Our goal: tune the strain along the line at right angles to a shortest lattice vector under uniaxial stress until the electron affinity of MoO3 (single layer) comes to 6.48 eV, to within 0.01 eV. Each run is an HSE03 calculation done in VASP. Before any of this, the structures had already been relaxed with PBE. The list of possible settings is short: -1, -0.5, 0, +0.5 and +1 %. Nothing outside that list can be run.

The first run is at 0 %, and it gives 6.54 eV. The result is too high, and we need a second point to know which way to move. At +0.5 % we get 6.48 eV. That is within the tolerance of the target, so the search ends here.